# Tuning the volume per atom of BaSn2PbO6 (Amm2) by biaxial strain in the (001) plane

We look for the biaxial strain in the (001) plane that brings the volume per atom of BaSn2PbO6 (Amm2) to 13.818 Å³, within 0.020 Å³, calculating each setting with r2SCAN in VASP 6.6.1. Only the settings -1, -0.5, 0, +0.5 and +1 % are available, so the search is limited to these values.

The first run, at 0 %, gives 13.985 Å³. Our value is too high, and stretching a crystal usually gives it more volume. The search therefore moves to -0.5 %, where we get 13.906 Å³. From the last two runs, a linear estimate points to -1.06 %. Rounding to the nearest available setting, we run at -1 % and obtain 13.832 Å³. The value lies within the tolerance of the target, so no further runs are needed.